**Search over share of O replaced by S for a target density of WO3 (ReO3 type)**

The question addressed is at which share of O replaced by S the density of WO3 (ReO3 type) reaches 5.414 g/cm³, within 0.100 g/cm³. This is answered by SOGGA calculations in VASP 6.6.1. Calculations can be carried out only at the following settings: 0, 33.3, 66.7, 83.3 and 100 %.

A first run was made at 33.3 %, giving 6.097 g/cm³. A second run at 0 % was needed, because the value was too high and one run alone gives no direction. It yielded 6.995 g/cm³. Drawing a straight line through the last two results gives about 59 % for the target. At 66.7 %, the nearest setting available, 5.353 g/cm³ was found. As the target is reached within the tolerance, the search is stopped. Three runs were made in all.

For reference, the runs are tabulated below in the sequence in which they were performed.

| share replaced (%) | density (g/cm³) |
|---|---|
| 33.3 | 6.097 |
| 0 | 6.995 |
| 66.7 | 5.353 |